Using UPET with PET-OMAD-S, we calculate the shear modulus of 10 crystals of the CsCl type one by one until one comes to 127 GPa, within 4 GPa. The table lists the mean nearest-neighbour distance for each candidate, taken from earlier calculations.

| candidate | mean nearest-neighbour distance (Å) |
|---|---|
| TaNb | 2.84 |
| RuSi | 2.52 |
| NbW | 2.78 |
| BaSr | 4.16 |
| FeSi | 2.37 |
| GaNi | 2.49 |
| MgHg | 2.97 |
| TiMo | 2.71 |
| MnSi | 2.40 |
| NbV | 2.71 |

Earlier results for crystals of the CsCl type show that those with a larger mean nearest-neighbour distance mostly have a lower shear modulus. This guides the choice of candidates.

The first result, for MgHg, is 15 GPa.

The result falls short of the target. We move to a smaller mean nearest-neighbour distance and take MnSi (2.40 Å), which yields 100 GPa.

Since the value is below the target, we turn to FeSi, with a smaller mean nearest-neighbour distance of 2.37 Å. It returns 125 GPa.

This crystal falls within the tolerance and is therefore the match. The search took three runs.